Searching over the pressure for a wanted lattice parameter a in SiGe3 (P-4m2)

At which pressure does the lattice parameter a of SiGe3 (P-4m2) reach 3.948 Å, within 0.006 Å? Calculations with Tersoff in LAMMPS 22 Jul 2025 should answer this. Calculations can be done at 0, 2, 4, 6 and 8 GPa and at no other setting.

A first run at 0 GPa comes out at 3.961 Å.

So far the result is too high. We know that pressure usually shortens the lattice parameters. That points to 4 GPa, which gives 3.902 Å.

The target lies between the results at 0 GPa and 4 GPa, so the next run is at 2 GPa. It gives 3.930 Å.

This search comes up empty. The results for 0 GPa and 2 GPa, which are next to each other, bracket 3.948 Å, but neither is within the tolerance. 0 GPa gets closest, at 3.961 Å. A straight line between them crosses the target at roughly 0.8 GPa.